**Screening crystals that contain germanium by formation energy**

We look among 10 crystals that contain germanium for one whose formation energy is −0.68 eV/atom, to within 0.07 eV/atom. Each candidate is calculated separately with MACE-MPA-0 in MACE. Known volumes per atom of the candidates, from earlier calculations:

```
candidate          volume per atom (Å³)
SiGeSn2O8 (P3m1)                   23.8
MnAgPtGe (F-43m)                   16.1
NiIrGe2 (Pmn2_1)                   14.9
GeSb (P4/mmm)                      25.4
Pd6Si2Ge (P-6)                     14.8
Ti6SiGe2 (P-62m)                   16.0
ZnCdGeO4 (Pmc2_1)                  11.2
SiGe7 (P-43m)                      22.9
GeO2 (Pbca)                        10.1
ZrSiGePbO8 (P2)                    11.1
```

Earlier results on crystals that contain germanium link the two properties. Where the volume per atom is larger, the formation energy is mostly higher as well, and this guides which candidate to try.

NiIrGe2 first. Its formation energy is −0.33 eV/atom. Since that is too high, we pick a crystal with a smaller volume per atom, namely ZnCdGeO4 at 11.2 Å³. It gives −1.51 eV/atom. Join the last two results with a straight line and the target falls at a volume per atom near 13.8 Å³. We take Pd6Si2Ge, with 14.8 Å³, and get −0.65 eV/atom. That matches the target of −0.68 eV/atom, so this crystal is the one, found after three runs.